Finding the pressure that gives FePdAs2Se2 (P2_1) a chosen density

The aim is a density of 8.00 g/cm³ for FePdAs2Se2 (P2_1), within 0.03 g/cm³, and the setting to vary is the pressure. Each run is a PET-OMAD-S calculation in UPET 0.3.1. The runs I have available cover 0, 2.5, 5, 7.5 and 10 GPa and nothing in between.

At 0 GPa I obtain 7.79 g/cm³. The value so far is too low. Since pressure raises the density, I move to 2.5 GPa, which gives 7.95 g/cm³. The value moved towards the target without reaching it, so I go further, to 7.5 GPa. It gives 8.22 g/cm³. One result at 2.5 GPa and one at 7.5 GPa enclose the target. The run at 5 GPa, between the two, gives 8.09 g/cm³. No available setting works here. The target of 8.00 g/cm³ falls between the results of the neighbours 2.5 GPa and 5 GPa, and neither is within the tolerance. The closest is 2.5 GPa at 7.95 g/cm³. Interpolating linearly, I would expect the target at roughly 3.4 GPa.